Identification of a crystal with a specified mean nearest-neighbour distance among crystals that contain arsenic

The search concerns which of 10 crystals that contain arsenic has a mean nearest-neighbour distance of 2.86 Å to within 0.02 Å. Candidates are evaluated one by one using PBEsol in VASP 6.6.1. For every candidate, the mean atomic mass is already available and is listed below.

```
candidate              mean atomic mass (u)
Al4In2As3P3 (Cm)                      54.60
Ga4As3 (R-3m)                         71.95
ZnSiSbAs (I2_12_12_1)                 72.54
K2PdAs2 (Cmcm)                        66.89
In4B4As3P5 (Pmm2)                     55.13
CaMo2As2 (I4/mmm)                     76.36
Ga5As2P3 (I-4m2)                      59.14
Au2As (cubic Laves)                  156.29
Ga5SbAs2P2 (I-4m2)                    68.22
Ga6SbAs2P3 (Cm)                       65.24
```

Candidates are selected on the basis that, for crystals that contain arsenic, earlier results mostly link a higher mean atomic mass with a larger mean nearest-neighbour distance.

The search begins with In4B4As3P5, for which a mean nearest-neighbour distance of 2.19 Å is calculated. Since this result is too low, a crystal with a higher mean atomic mass is selected next: CaMo2As2, with 76.36 u, which gives 2.70 Å. The value falls short of the target, so a candidate with a higher mean atomic mass is chosen. For Au2As (156.29 u), 2.87 Å is obtained. With this value, the target of 2.86 Å is reached, and this crystal was taken as the answer after three runs.